Among 10 crystals of space group P3m1, one with a longitudinal speed of sound of 4.577 km/s is sought, within 0.200 km/s. The longitudinal speed of sound comes from PET-OMat-S runs in UPET, one candidate after the other. Known mean atomic mass of the candidates:

```
candidate  mean atomic mass (u)
Cd4Se3S                    89.8
HfWB                      124.4
In6SbAs5                   98.8
HfMoN                      96.1
Ti2MoCN2                   38.6
Ga2InAs3                   79.8
Ta2W3MoN6                  91.1
InCuPd2                    97.8
GaInAsP                    72.6
Zr2WMo3N6                  61.5
```

Earlier results for crystals of space group P3m1 show that those with a higher mean atomic mass mostly have a lower longitudinal speed of sound. This guides the choice of candidate.

Ga2InAs3 comes first. Its longitudinal speed of sound is 4.316 km/s. Too low. Next comes GaInAsP, with a lower mean atomic mass of 72.6 u. Result: 4.551 km/s. This is the crystal that was looked for, so the search ends.